To find out at which thickness of a film with (11-20) faces the band gap of MgZn3Se2S2 (P3m1) equals 4.1 eV to within 0.1 eV, a series of HSE06@PBE calculations was run in GPAW. For the structures, I used geometries that had been relaxed earlier with PBEsol. Only the settings 3.9, 5.9, 7.8 and 9.8 Å were available for the runs.

A first run was made at 7.8 Å and gave 3.5 eV. Since the value is too low and a single run cannot tell which direction to move in, a second run at 9.8 Å was needed, and it gives 3.3 eV. Since the last change moved the value away from the target, I went to the other side instead, to 3.9 Å, where the result is 4.1 eV. As this falls within the allowed deviation from 4.1 eV, the search stopped here, having taken three runs in total.